This part of the report searches for the pressure that gives PbTiO3 (cubic perovskite) a mean nearest-neighbour distance of 2.127 Å, within 0.002 Å, based on calculations with rev-vdW-DF2 in VASP. Only the settings 0, 2.5, 5 and 10 GPa were available for the runs.

The first run, at 5 GPa, gives 2.118 Å. It is known that pressure usually brings the atoms closer together. As the current value was too low, this pointed towards 0 GPa, and that run returned 2.136 Å. According to a straight line through the last two points, the target lies at about 2.5 GPa. The nearest setting that can be used is 2.5 GPa, which gives 2.127 Å. This meets the target of 2.127 Å within the tolerance, which brought the search to an end.